At which biaxial strain in the (001) plane does the mean nearest-neighbour distance of HfSnSeS3 (Cm) come to 2.5582 Å, within 0.0010 Å? We settle this by calculations with PBE+D3(BJ) in VASP 6.6.1. Calculations are available only at the following settings: -2, -1, 0, +1 and +2 %.

We begin at 0 % and obtain 2.5702 Å.
The value so far is too high. Since stretching a crystal usually moves its atoms apart, the next setting to try is -1 %, which gives 2.5639 Å.
Following a straight line through the previous two results leads to about -1.9 %, so the next run is at -2 %. It gives 2.5575 Å.
Since this agrees with 2.5582 Å within the tolerance, the search is complete after three runs.

The table below lists every run described above, in the order in which it was carried out.

| strain (%) | mean nearest-neighbour distance (Å) |
|---|---|
| 0 | 2.5702 |
| -1 | 2.5639 |
| -2 | 2.5575 |